What biaxial strain in the (0001) plane brings the minimum direct gap of ScTlS2 (P6_3/mmc) to 2.56 eV, within 0.01 eV? This was settled by calculations with HSE06, using the unnamed plane-wave code. Before these calculations, the structures were relaxed with PBEsol. Runs can only be carried out at the following settings: -1, 0, +1 and +2 %.

At -1 %, the first run gave 2.64 eV.

Since the first run already used an extreme setting and its value came out too high, the search could only continue in one direction. The next run was made at 0 %, which gave 2.56 eV.

This agrees with the target of 2.56 eV within the tolerance. In total, two runs were made.